**A hunt through films that contain oxygen for a target electron affinity**

Among 11 films that contain oxygen, we calculate the electron affinity of one candidate at a time with TASK in VASP 6.6.1, looking for one within 0.20 eV of 1.51 eV. These calculations start from structures that had already been relaxed with another method, HSE06.

We can start from earlier results, which give the following values of band gap for the candidates.

| candidate | crystal structure | film | band gap (eV) |
|---|---|---|---|
| ScVO4(001) | I4_1/a | 13.2 Å | 3.2 |
| SnO2(101) | rutile | 8.0 Å | 1.9 |
| GaSiO3(11-20) | P-31m | 9.4 Å | 5.0 |
| NbAlO4(010) | P2_12_12 | 7.4 Å | 3.4 |
| MgNiO3(0001) | R-3 | 4.5 Å | 1.8 |
| TiO2(101) | I4_1/amd | 14.0 Å | 3.3 |
| MgSiO3(110) | Cmcm | 10.3 Å | 5.6 |
| HfO2(101) | P4_2/nmc | 14.6 Å | 5.6 |
| MgGeO3(10-11) | R-3 | 4.1 Å | 4.8 |
| MoO2(110) | fluorite | 8.7 Å | 0.7 |
| ZrGeO4(101) | I4_1/a | 8.8 Å | 4.7 |

Among films that contain oxygen, a larger band gap has mostly gone together with a smaller electron affinity in earlier results. That helps decide which candidate to try. First up is MgGeO3(10-11), and its electron affinity is 0.51 eV. The result is below the target, so we turn to a crystal with a smaller band gap, namely NbAlO4(010) (3.4 eV), which gives 3.17 eV. The last two results, joined by a straight line, reach the target at a band gap of about 4.3 eV. Among the remaining crystals, ZrGeO4(101) is nearest with 4.7 eV, giving 1.49 eV. That settles it: this crystal is the one we were after.